The target is a shear modulus of 233.3 GPa for TaC (rock salt), with an accepted deviation of 0.6 GPa. The required pressure is found from a series of PBEsol calculations in VASP 6.6.1. Calculations can be performed only at 0, 2.5, 5 and 7.5 GPa.

The initial setting is 0 GPa, for which the calculation gives 229.0 GPa.

The first run was made at the extreme setting of the range, and the value obtained there was too low. Only settings on one side remain, so 2.5 GPa is run next. It gives 233.4 GPa.

With this result inside the tolerance, the search is complete after two runs.

The setting at which exactly 233.3 GPa would be reached is estimated at about 2.44 GPa by interpolating between the runs.